Finding the share of Ga replaced by Al that gives Ga2O3 (C2/m) a chosen formation energy

This section finds the share of Ga replaced by Al at which Ga2O3 (C2/m) has a formation energy of -2.4566 eV/atom, within 0.0600 eV/atom. The runs use PBEsol in Quantum ESPRESSO. Values can be obtained at 0, 25, 50, 75 and 100 %, but not in between.

A first run is made at 25 %. The result is -2.2251 eV/atom. The value is too high. The direction is not yet known. A second run at 75 % gives -2.7763 eV/atom. A straight line through the last two points crosses the target at about 46 %. The run at 50 %, the nearest setting, gives -2.4817 eV/atom. With this, the target is reached. Three runs were needed in total.